Target: a volume per atom of 13.878 Å³, within 0.600 Å³, among 11 crystals that contain strontium. Candidates are computed one by one using PET-OMat-S in UPET.

Each candidate with its known mean atomic mass:

```
candidate,structure,mean atomic mass (u)
SrZnGaPt,R3m,104.45
SrEuHfSnO6,F-43m,63.28
SrZnTeSe,R3m,89.89
SrVZnO4,I4mm,38.28
BaSrCoNiO5,Pmmm,46.95
SrCu2O2,I4_1/amd,49.34
Sr3Te2Se,P-6m2,99.51
SrFe2PbO6,P4/mmm,50.25
Sr4HgSnS6,P-3m1,71.84
SrIrO3,cubic perovskite,65.57
Sr2BBrN2,R-3m,48.99
```

Earlier results show that, for crystals that contain strontium, the volume per atom is mostly larger when the mean atomic mass is higher. This guides which candidate comes next.

1. First up is SrFe2PbO6: 12.029 Å³.
2. Too low. Next is SrEuHfSnO6, with the higher mean atomic mass of 63.28 u, giving 14.005 Å³.

The target, 13.878 Å³, is met within tolerance, so the search ends with this crystal after two runs.